Sought: a crystal among 12 crystals that contain barium whose mean nearest-neighbour distance is 2.1068 Å, within 0.0400 Å. The mean nearest-neighbour distance is obtained with MACE-MPA-0 in MACE, for one candidate at a time. For all candidates, the mean atomic mass is known beforehand. The values are listed below.

| candidate | mean atomic mass (u) |
|---|---|
| Ba2Ca2CdPd3O8 (P4/mmm) | 57 |
| BaCu2GeO4 (P-3m1) | 50 |
| BaCdSn2O6 (R3) | 58 |
| Ba3CaRu2S9 (P-3m1) | 63 |
| BaCo2SbAsO8 (R3) | 45 |
| BaPdF4 (I4/mcm) | 53 |
| BaSrTa2O6 (Amm2) | 68 |
| Ba2CaHf3O9 (Amm2) | 66 |
| BaAgAs (P6_3/mmc) | 107 |
| BaSrI2O (Ima2) | 99 |
| BaCd3Te4 (Pm-3m) | 123 |
| BaCaCu2Se4 (P4/mmm) | 78 |

For crystals that contain barium, earlier results indicate that the mean atomic mass and the mean nearest-neighbour distance mostly rise together. Candidates were therefore chosen on this basis.

First, BaSrI2O is calculated, giving a mean nearest-neighbour distance of 2.8734 Å. A crystal with a lower mean atomic mass is required, as the last value is too high. Ba2Ca2CdPd3O8, whose mean atomic mass is 57 u, yields 2.1787 Å. A straight line through the last two results puts the target at a mean atomic mass of about 53 u. Of the remaining candidates, BaPdF4 comes closest with 53 u, and it gives 2.1312 Å. The target of 2.1068 Å is matched within the tolerance by this crystal, and the search was closed after three runs.